**Screening crystals with the rock-salt structure for a chosen elastic constant C12**

Which of 10 crystals with the rock-salt structure reaches an elastic constant C12 of 129 GPa, within 5 GPa? Each candidate is calculated in turn with r2SCAN+SOC in the unnamed code.

Earlier calculations give the mean nearest-neighbour distance of each candidate, as listed in the table below.

\begin{tabular}{lr}
\hline
candidate & mean nearest-neighbour distance (Å) \\
\hline
NbN & 2.21 \\
InN & 2.33 \\
InP & 2.75 \\
HfN & 2.26 \\
InAs & 2.84 \\
SnSe & 3.01 \\
NbC & 2.24 \\
SnTe & 3.18 \\
InSb & 3.05 \\
SnS & 2.90 \\
\hline
\end{tabular}

Among crystals with the rock-salt structure, a larger mean nearest-neighbour distance has mostly come with a lower elastic constant C12 in earlier results, which guides the selection.

The search starts with InAs, which gives 34 GPa.

This result is too low, so a crystal with a smaller mean nearest-neighbour distance is taken next: NbN, with a mean nearest-neighbour distance of 2.21 Å. It gives 148 GPa.

Drawn through the last two results, a straight line meets the target at a mean nearest-neighbour distance of about 2.31 Å. Nearest among those left is InN, at 2.33 Å. It yields 132 GPa.

The result meets the target of 129 GPa within the tolerance, so this is the crystal sought.